Tuning the volume per atom of GaInSbAs (P3m1) through the biaxial strain in the (0001) plane

At which biaxial strain in the (0001) plane does the volume per atom of GaInSbAs (P3m1) reach 29.67 Å³, within 0.08 Å³? We answer this with calculations using MACE-MPA-0 in MACE. The runs are limited to -3.6, -2.4, -1.2 and 0 %.

We begin with 0 %. This gives 30.18 Å³.

The last result was too high. The next step follows from the fact that stretching a crystal usually gives it more volume. We therefore try -2.4 %. The run gives 29.15 Å³.

A straight line through the last two runs reaches the target at about -1.2 %. The nearest available setting is -1.2 %. It gives 29.65 Å³.

This result matches 29.67 Å³ within the tolerance. So the search is complete.